For SnSiO4 (Cmmm), the biaxial strain in the (010) plane was sought at which the strain normal to the plane equalled 0.168 % to within 0.020 %. All runs used PBEsol in VASP. The calculations could be set up at -1, -0.5, +0.5 and +1 % and at no other settings.

Run one was done at +1 % and gave -0.222 %.

Because a crystal that is stretched in a plane usually gets thinner across it, and because the value so far was too low, the search continued with -0.5 %. This run gave 0.115 %.

Moving further in the same direction, a run at -1 % yielded 0.233 %.

The search ended without a match. -1 % and -0.5 % were adjacent settings whose results bracketed 0.168 %, yet both fell outside the tolerance. -0.5 % came closest at 0.115 %, and a straight line between the two results reached the target at roughly -0.72 %.